Which of 10 crystals that contain fluorine has a density of 3.8 g/cm³, within 0.1 g/cm³? This is answered by calculating the density of one candidate at a time, with PBEsol in VASP 6.6.1.

Each candidate's mean atomic mass was available from the start and is listed below.

```
candidate          mean atomic mass (u)
ZnF2 (rutile)                      34.5
KMgF3 (P4/mmm)                     24.1
KF (P6_3mc)                        29.0
LiHF2 (P4/mmm)                     11.5
ZnF2 (Pnnm)                        34.5
KF (CsCl type)                     29.0
Rb2KGaF6 (Fm-3m)                   39.4
Rb2InBiF6 (Fm-3m)                  60.9
LaYF6 (P4/mmm)                     42.7
LuAsF6 (R-3)                       45.5
```

The choice of candidates is guided by earlier results for crystals that contain fluorine. In these, a higher mean atomic mass has mostly come with a higher density.

1. The first candidate is Rb2InBiF6, and its density comes out as 4.6 g/cm³.
2. The last result is too high, so a crystal with a lower mean atomic mass is next: LuAsF6, whose mean atomic mass is 45.5 u. It gives 6.9 g/cm³.
3. Against the rule of thumb, the result moved away from the target with LuAsF6. The mean atomic mass does not account for everything, so the search goes on. To bring the result down, the search picks a crystal with a lower mean atomic mass: KMgF3 (24.1 u). It gives 3.2 g/cm³.
4. That is below the target. The next candidate therefore has a higher mean atomic mass: KF (P6_3mc), at 29.0 u, which gives 1.9 g/cm³.
5. The result for KF (P6_3mc) moved away from the target, against the rule of thumb. So the mean atomic mass is not all that counts, and the search continues. To bring the result up, the search picks a crystal with a higher mean atomic mass: Rb2KGaF6 (39.4 u). It gives 3.8 g/cm³.

With this result the search is complete. It took five runs in total.